For AlCo (CsCl type), we look for the pressure at which the volume per atom equals 11.2 Å³ within a tolerance of 0.1 Å³. The answer is found by running revPBE calculations in SIESTA at several settings. Because runs are possible only at 0, 5, 10, 15 and 20 GPa, any setting outside this list lies beyond what the data set can address.

The first run, at 0 GPa, gives 11.8 Å³. The result up to here was too high. Given that pressure lowers the volume per atom, the appropriate next setting was 5 GPa, and it gave 11.5 Å³. According to a linear estimate based on the last two runs, the target is reached at about 10.0 GPa. The nearest available setting is 10 GPa, where the result is 11.2 Å³. The result falls within the tolerance around the target 11.2 Å³, which ended the search after three runs.